## Locating the pressure at which TiSnTe4 (P-3m1) attains a given change in volume per atom

For TiSnTe4 (P-3m1), the question is which pressure brings the change in volume per atom to -10.77 %, within 0.40 %. This is answered by calculations with rev-vdW-DF2 in VASP 6.6.1. Runs are limited to 1.5, 3, 4.5 and 6 GPa, and no intermediate settings are available.

The first run, at 6 GPa, gives -11.94 %. At the extreme setting used first, the value was too low. Settings on one side are therefore the only ones left, and 3 GPa was tried next. It gave -7.20 %. With the target between the values at 3 GPa and 6 GPa, the next setting is 4.5 GPa, lying between them. The result is -9.75 %. No setting meets the tolerance. The target of -10.77 % lies between the results for the neighbouring settings 4.5 GPa and 6 GPa, but neither is close enough. The closer of the two is 4.5 GPa, with -9.75 %, and a straight line between the two results reaches the target at about 5.2 GPa.